We search 13 crystals that contain scandium for an effective hole mass of 0.97 mₑ within 0.05 mₑ, calculating each candidate separately with PBEsol in SIESTA. A prior relaxation with PBE provides the crystal structures for these calculations.

From earlier calculations, the band gap of every candidate is known:

| candidate | structure | band gap (eV) |
|---|---|---|
| Sc2AlInN4 | C2/m | 1.520 |
| KScZr2O6 | Amm2 | 3.284 |
| Sc2ZnO4 | spinel | 2.997 |
| ScAl2BP4 | P3m1 | 0.785 |
| ScAl2BiO6 | R3 | 2.640 |
| Sc3Zn2GaO8 | R-3m | 2.834 |
| La2ScAlO6 | P4/mmm | 2.852 |
| ScAl2BN4 | P3m1 | 2.302 |
| Sc2AlN3 | C2/m | 0.410 |
| ScAlGa2Se6 | R3 | 0.658 |
| ScAlInN3 | P2_1/m | 1.623 |
| ScAl2BAs4 | P3m1 | 0.307 |
| ScGa5N6 | P3m1 | 1.879 |

Among crystals that contain scandium, a larger band gap mostly goes with a larger effective hole mass, according to earlier results. The search uses this to pick candidates.

The first candidate is Sc3Zn2GaO8, with an effective hole mass of 1.43 mₑ. Since the value is too high, we move to a smaller band gap and calculate ScGa5N6 (1.879 eV), which yields 0.53 mₑ. From a straight line through the last two points, the target lies at a band gap near 2.346 eV. The nearest remaining crystal, ScAl2BN4 at 2.302 eV, returns 1.00 mₑ. This is the crystal the search looks for, so the search stops.